Find, among 11 films that contain copper, one with an electron affinity of 3.793 eV within 0.080 eV. Each candidate is calculated in turn with HSE06 in VASP. All crystal structures had first been relaxed with PBE. From earlier calculations, the candidates have the following values of band gap.

```
candidate	crystal structure	film	band gap (eV)
CuSbS2(010)	Pnma	9.6 Å	1.47
LiCuH2(110)	I-42d	9.0 Å	2.84
InCuTe2(11-20)	P3m1	6.6 Å	1.12
CuSbSe2(010)	Pnma	10.1 Å	1.16
AlGaCu2O4(11-20)	P-3m1	7.4 Å	2.29
Cu3AgO2(0001)	R-3m	9.2 Å	2.10
InCuSe2(110)	I-42d	8.3 Å	1.49
LaInCu2O4(010)	C2/m	9.1 Å	2.47
Cu2HgI4(101)	I-42m	11.1 Å	2.05
NaCuCl2(11-20)	P3m1	8.1 Å	3.75
CuI(10-10)	wurtzite	14.9 Å	2.78
```

For films that contain copper, earlier results show that those with a larger band gap mostly have a smaller electron affinity, so the choice follows band gap.

We start with CuSbS2(010): 4.259 eV. To bring the value down, we choose a larger band gap. Cu2HgI4(101) has 2.05 eV and gives 4.139 eV. The last two results, on a straight line, meet the target at a band gap of about 3.72 eV. Nearest among those left: NaCuCl2(11-20), 3.75 eV, giving 2.147 eV. A linear estimate places the target at about 2.35 eV in band gap. Of the remaining crystals, AlGaCu2O4(11-20) (2.29 eV) is nearest. Result: 3.357 eV. Since the value is too low, Cu3AgO2(0001) follows, its band gap being smaller at 2.10 eV. It yields 4.087 eV. Solution. To reach 3.793 eV, the wanted crystal would need a band gap between 2.10 eV and 2.29 eV, as follows from the results and the search rule. No untried candidate falls in this interval, and the search closes here. The closest value obtained was 4.087 eV, for Cu3AgO2(0001).